## Matching a required minimum direct gap across films that contain carbon

We sought to identify which of 9 films that contain carbon has a minimum direct gap of 3.130 eV, to within 0.100 eV, by calculating the minimum direct gap of one candidate at a time with r2SCAN in GPAW. For reference, the previously calculated mean nearest-neighbour distance of each candidate is given in the table.

<table>
<tr><th>candidate</th><th>crystal structure</th><th>film</th><th>mean nearest-neighbour distance (Å)</th></tr>
<tr><td>MgC2(001)</td><td>I4/mmm</td><td>8.4 Å</td><td>1.569</td></tr>
<tr><td>Si2GeC(110)</td><td>I-42d</td><td>3.5 Å</td><td>1.925</td></tr>
<tr><td>Ge5C(11-20)</td><td>P3m1</td><td>3.8 Å</td><td>2.151</td></tr>
<tr><td>HfSiC2(11-20)</td><td>P3m1</td><td>10.1 Å</td><td>1.912</td></tr>
<tr><td>HfC(0001)</td><td>P6_3/mmc</td><td>11.6 Å</td><td>2.220</td></tr>
<tr><td>LiC(100)</td><td>Immm</td><td>5.4 Å</td><td>1.711</td></tr>
<tr><td>SiGe2C(11-20)</td><td>P3m1</td><td>7.1 Å</td><td>2.051</td></tr>
<tr><td>SrC2(110)</td><td>I4/mmm</td><td>11.6 Å</td><td>1.762</td></tr>
<tr><td>Rb2CO3(10-11)</td><td>P6_3/mcm</td><td>4.1 Å</td><td>1.799</td></tr>
</table>

For films that contain carbon, previous calculations indicate that those with a larger mean nearest-neighbour distance mostly have a smaller minimum direct gap, and the next candidate was chosen on this basis.

For the first candidate, Si2GeC(110), the calculation gave 1.258 eV.

Since the value was too low, MgC2(001) was calculated next, its mean nearest-neighbour distance of 1.569 Å being smaller. The result was 3.101 eV.

This crystal thus satisfies the target of 3.130 eV and concludes the search.